# Target density among crystals of space group P6_3/mmc

Goal: a density of 5.9 g/cm³, within 0.3 g/cm³, among 10 crystals of space group P6_3/mmc. One candidate per run, calculated with PBEsol in VASP 6.6.1.

The following table gives the mean atomic mass of every candidate, known in advance.

```
candidate  mean atomic mass (u)
MgAg3                      87.0
SiO2                       20.0
Sc2InC                     54.2
Nb2Al3Pt                   77.0
Re2Si                     133.5
EuAuSb                    156.9
CoCuSn                     80.4
NaF                        21.0
NbS                        62.5
CaMoN2                     41.0
```

Earlier results for crystals of space group P6_3/mmc indicate that those with a higher mean atomic mass mostly have a higher density, and the search uses this.

Run 1: Re2Si, giving 16.0 g/cm³. Next, with a lower mean atomic mass: NaF (21.0 u), giving 2.3 g/cm³. From a straight line through the last two runs, the target lies near a mean atomic mass of 50.6 u. Sc2InC (54.2 u) is nearest among the rest and gives 5.0 g/cm³. A straight line through the last two results puts the target at a mean atomic mass of about 65.3 u. Of the remaining candidates, NbS comes nearest (62.5 u) and gives 5.7 g/cm³. This crystal is the match, found after four runs.